Target: a density of states near the Fermi level of 1.22 states/eV per atom for Co3Ni3Cu2 (R-3m), within 0.01 states/eV per atom. Setting varied: pressure. Method: PBEsol in FLEUR. Before these calculations, all structures had been relaxed with PBE. Values are available at 0, 5, 10 and 20 GPa. Other settings have no entries.

Run 1 is at 0 GPa. The result is 1.36 states/eV per atom. At the end setting of the first run, the value was too high. So the search can only move one way. 10 GPa comes next, with a result of 1.28 states/eV per atom.

A linear estimate from the last two runs gives about 17.5 GPa. We run at the nearest setting, 20 GPa, and get 1.22 states/eV per atom. The run at 20 GPa gives 1.22 states/eV per atom and meets the target of 1.22 states/eV per atom. It took three runs in all.